The band gap of Ba2TaAlO6 (P4/mmm) is to be brought to 0.88 eV, within 0.01 eV, by choosing the biaxial strain in the (100) plane. Each run is a PBEsol calculation in VASP. The runs are restricted to -2, -1, 0, +1 and +2 %, and no other settings are available.

At +1 % the result is 0.91 eV. This is too high, and one run does not show which way to go, so a second run is made at +2 %. It gives 0.95 eV. A straight line through the two latest results meets the target near +0.2 %, so the next run is at 0 %: 0.88 eV. The result agrees with the target of 0.88 eV within the tolerance, so no further runs are needed.